Search over biaxial strain in its plane for a target band gap of ZrSn3S8 (single layer)

At which biaxial strain in its plane does the band gap of ZrSn3S8 (single layer) reach 0.683 eV, within 0.006 eV? PBEsol calculations in Quantum ESPRESSO 7.5 are used to find out. The accessible settings are limited to -2.4, -1.2, 0, +1.2 and +2.4 %.

We start at 0 % and obtain 0.654 eV.

The value is below the target. To see the direction of change, the next run is at -2.4 %, which gives 0.602 eV.

A straight line through the last two results puts the target near +1.3 %. We run the nearest available setting, +1.2 %, and get 0.683 eV.

That matches the target of 0.683 eV within the tolerance, and the search stops here.